We searched 9 crystals of four elements for an effective hole mass of 0.81 mₑ (tolerance 0.07 mₑ), calculating one candidate after another with revTPSS in VASP. All structures were relaxed with PBE before these calculations. The table gives the minimum direct gap of each candidate, taken from earlier calculations.

| candidate | minimum direct gap (eV) |
|---|---|
| ScAl2BN4 (P3m1) | 2.34 |
| ScAl2InO6 (R3) | 3.45 |
| YScInN3 (I4mm) | 0.69 |
| BaZn4Pb7S12 (Pm) | 1.64 |
| CaTi2SnO6 (P4/mmm) | 1.75 |
| Al2GaBN4 (P3m1) | 3.24 |
| LuYAl2O6 (P-3m1) | 3.90 |
| KSn4P3O12 (R3c) | 3.97 |
| Sc3InBN5 (R3m) | 1.60 |

Going by earlier results for crystals of four elements, candidates with a larger minimum direct gap should mostly have a larger effective hole mass, so the choice is made on that basis.

We began with BaZn4Pb7S12, which gives 0.37 mₑ.

The result is below the target, so we moved to ScAl2BN4, whose minimum direct gap is larger at 2.34 eV. It gives 1.01 mₑ.

A straight line through the last two results puts the target at a minimum direct gap of about 2.12 eV. Of those left, CaTi2SnO6 comes nearest (1.75 eV), and it gives 0.79 mₑ.

That identifies the crystal sought, and no further candidates are needed.